Which of 10 crystals of space group I-42m that contain arsenic has a bulk modulus of 56 GPa, within 1 GPa? The bulk modulus is calculated with PET-OMAD-S in UPET, one candidate at a time.

Known values of the mean nearest-neighbour distance, from earlier calculations, are listed for each candidate below.

```
candidate    mean nearest-neighbour distance (Å)
In4SbAsP2                                 2.6085
Ga4SbAsP2                                 2.4226
Na4Mg3ZnAs4                               2.7566
Al4SbAs2P                                 2.4342
Ag3AsS4                                   2.3271
Al4AsP3                                   2.3789
AlGa2InAs4                                2.4774
Al4SbAsP2                                 2.4355
AlIn3As4                                  2.5306
Na4MgZn3As4                               2.7328
```

For crystals of space group I-42m that contain arsenic, earlier results show that the bulk modulus is mostly lower where the mean nearest-neighbour distance is larger. This helps in choosing which candidate to try.

Ga4SbAsP2 is calculated first. The result is 66 GPa. That is too high, so the next candidate has a larger mean nearest-neighbour distance: AlIn3As4, with 2.5306 Å. It gives 56 GPa. The result meets the target value 56 GPa. This crystal is the one sought, found after two runs.